Calculations with r2SCAN, performed in GPAW 26.7.0, were used to establish at which pressure the band gap of HgF (I4/mmm) came to 1.753 eV within a tolerance of 0.020 eV. The calculations used structures that had previously been relaxed with HSE06+D3. Only the settings 0, 0.5, 1 and 1.5 GPa were accessible to the calculations.

Starting at 0 GPa, the calculation gave a value of 1.986 eV. Because the opening run sat at an extreme of the range and its result exceeded the target, the search continued from the one side left open. Setting 1 GPa was tried next and yielded 1.756 eV. This value satisfied the tolerance set for the target, and the search finished after two runs in total.